Finding a wanted ionisation energy among films that contain indium

Among 9 films that contain indium, one is sought whose ionisation energy equals 7.8 eV within 0.1 eV. Each candidate is calculated in turn with PBE0@PBE in GPAW. Structural relaxation was done separately, with PBEsol, before the properties were calculated.

The following table summarizes the band gap of the candidates, as obtained in earlier calculations.

| candidate | crystal structure | film | band gap (eV) |
|---|---|---|---|
| In5Sb2As3(110) | – | 11 Å, Sb at the surface | 1.6 |
| Al2In2As3P(010) | Cm | 8.2 Å | 2.5 |
| In2BN3(110) | – | 11 Å, B at the surface | 1.4 |
| Al5InN6(010) | C2/m | 13.3 Å | 2.1 |
| In2Se3(110) | Imm2 | 11.6 Å | 2.6 |
| GaIn2P3(11-20) | P3m1 | 6.1 Å | 1.8 |
| In2O3(0001) | R-3c | 9.7 Å | 3.5 |
| In2S3(0001) | R-3c | 8.8 Å | 3.4 |
| Al3In2N5(001) | – | 10 Å, In at the surface | 1.9 |

Earlier results for films that contain indium show that those with a larger band gap mostly have a higher ionisation energy. This guides the choice of candidates.

Starting with Al3In2N5(001), the search obtains an ionisation energy of 3.1 eV. Because the last result is too low, the search moves to a crystal with a larger band gap, namely In2O3(0001) (3.5 eV). The result is 8.1 eV. A straight line fitted to the previous two results reaches the target at a band gap of about 3.4 eV. Of those not yet calculated, In2S3(0001) (3.4 eV) comes nearest and yields 7.8 eV. This is close enough to the target of 7.8 eV, and the search among the crystals ends here.